# Searching crystals of two elements for a target mean nearest-neighbour distance

Target: a mean nearest-neighbour distance of 1.747 Å, within 0.050 Å, among 11 crystals of two elements. Candidates were calculated one by one with LDA+U in the unnamed plane-wave code.

Each candidate's mean atomic mass, already known, is given below.

\begin{tabular}{lrr}
\hline
candidate & structure & mean atomic mass (u) \\
\hline
NdGa3 & Cu3Au type & 88.4 \\
TiSe2 & P4\_2/mnm & 68.6 \\
CdO & rock salt & 64.2 \\
YGa3 & Cu3Au type & 74.5 \\
NiO & R-3m & 37.3 \\
Ag2O & Pn-3m & 77.2 \\
Al4O5 & Cmcm & 20.9 \\
MgO & rock salt & 20.2 \\
TiO2 & P4\_2/mnm & 26.6 \\
Cu2O & Pn-3m & 47.7 \\
Li2O & Pn-3m & 10.0 \\
\hline
\end{tabular}

Going by earlier results for crystals of two elements, candidates with a higher mean atomic mass should mostly have a larger mean nearest-neighbour distance, so the choice is made on that basis. For TiSe2, the first candidate, the mean nearest-neighbour distance is 2.480 Å. The value is too high, so the next candidate, Al4O5, has a lower mean atomic mass (20.9 u). It yields 1.808 Å. From the last two runs, a linear estimate points to a mean atomic mass of about 16.6 u. MgO, with 20.2 u, is closest among the rest and yields 2.080 Å. MgO does not follow the rule of thumb: its result lies further from the target, so the mean atomic mass alone is not enough. We continued. We are above the target, and a crystal with a lower mean atomic mass comes next: Li2O, at 10.0 u. Its result is 1.763 Å. So this is the one, and the search is complete after four runs.